Search over pressure for the target minimum direct gap of Al2O3 (R-3c)

The goal is the pressure that brings the minimum direct gap of Al2O3 (R-3c) to 6.38 eV, with a tolerance of 0.04 eV. The runs use LDA in Quantum ESPRESSO 7.5. The crystal structures come from a prior relaxation with PBEsol. Only the settings 0, 5, 10, 15 and 20 GPa are available for runs.

Starting at 0 GPa, the calculation gives 6.12 eV. The first run uses a setting at the end of the available range and gives a value that is too low. Only settings on one side remain, so the next run uses 10 GPa, which gives 6.59 eV. The last two runs, joined by a straight line, point to roughly 5.5 GPa. At 5 GPa, the nearest available setting, the result is 6.36 eV. This value falls within the tolerance, and the search concludes.